**Setting the minimum direct gap of Cu2GePbS4 (I-4) through the biaxial strain in the (001) plane**

At which biaxial strain in the (001) plane does the minimum direct gap of Cu2GePbS4 (I-4) reach 1.966 eV, within 0.006 eV? Answered by HSE06 calculations in the unnamed code. Structures were relaxed beforehand with r2SCAN. Runs are possible only at -2.4, -1.2, 0, +1.2 and +2.4 %.

Beginning at 0 %: 2.055 eV. The result is too high. To find the direction, a run at -2.4 % follows: 2.089 eV. Wrong way. Going to the other side, at +1.2 %: 2.031 eV. Not yet there, so further on to +2.4 %: 1.967 eV. The target of 1.966 eV is met within tolerance, so the search stops here.